The pressure at which the minimum direct gap of LiH3CO3 (Pna2_1) reaches 5.71 eV, within 0.01 eV, is sought here by calculations with r2SCAN+D3(BJ) in VASP. The settings considered here are restricted to 0, 1, 2 and 4 GPa.

At 0 GPa, a value of 5.81 eV is obtained. Since the result at the outermost setting already exceeded the target, only settings on one side were left. The calculation was then repeated with 1 GPa, which gave 5.77 eV. A linear estimate from the last two runs places the target near 2.5 GPa. The closest setting available is 2 GPa, and it yields 5.72 eV. The target is thus reached within the tolerance, and the search was completed after three runs.